## Finding a target formation energy among crystals that contain hafnium

Among 14 crystals that contain hafnium, one with a formation energy of -2.5031 eV/atom ± 0.1000 eV/atom is to be found. PBEsol calculations in VASP are made for one candidate at a time. The mean nearest-neighbour distance of each candidate, known from earlier calculations, is listed in the table below.

| candidate | structure | mean nearest-neighbour distance (Å) |
|---|---|---|
| ZrHf2O6 | C222 | 1.939 |
| Sr2ZrHfP4 | Imma | 2.707 |
| Hf3Ti2Ge3 | P6_3/mcm | 2.680 |
| BaHfFe2O6 | P4/mmm | 2.011 |
| HfTaSi2 | P2_1/m | 2.527 |
| Hf2PC | P-3m1 | 2.390 |
| HfTi2MoN4 | P4/mmm | 2.108 |
| Hf2NbVO8 | C222 | 1.994 |
| HfVN2 | P-6m2 | 2.121 |
| LiHf2GaO6 | Pmm2 | 1.987 |
| Hf2Ti2VN5 | I4/mmm | 2.074 |
| ZrHf2CN2 | C2/m | 2.249 |
| HfGa2Cu2SnO8 | Imm2 | 2.003 |
| Zr2HfNbO8 | R-3m | 2.162 |

The candidates were chosen with the help of a trend seen in earlier results for crystals that contain hafnium: where the mean nearest-neighbour distance is larger, the formation energy is mostly higher as well.

1. For HfVN2, the first candidate, a formation energy of -1.4585 eV/atom is calculated.
2. Too high a value is found, so the search moves to a smaller mean nearest-neighbour distance. For ZrHf2O6, with 1.939 Å, -3.2516 eV/atom is obtained.
3. Fitting a straight line to the last two results gives a mean nearest-neighbour distance of about 2.015 Å. So BaHfFe2O6 is next, at 2.011 Å. Its result is -2.0661 eV/atom.
4. Following a straight line through the last two results, a mean nearest-neighbour distance of about 1.984 Å should fit. LiHf2GaO6, with 1.987 Å, is the nearest remaining and gives -2.5671 eV/atom.

The target of -2.5031 eV/atom is met within the tolerance, so this crystal is the one that was looked for.